# Tuning the density of VAl3 (I4/mmm) through the biaxial strain in the (001) plane

The question here is at which biaxial strain in the (001) plane the density of VAl3 (I4/mmm) reaches 3.73 g/cm³, within 0.01 g/cm³, and we answer it with PBEsol calculations in the unnamed code. What we have to work with is a fixed set of settings, namely 0, +1, +2 and +3 %.

The first run is at 0 %, and it comes out at 3.80 g/cm³. What we have so far is too high. Physics helps here: stretching a crystal usually lowers its density. Following that, the next setting is +1 %, and it gives 3.74 g/cm³. That is close enough, and with two runs made the search is finished.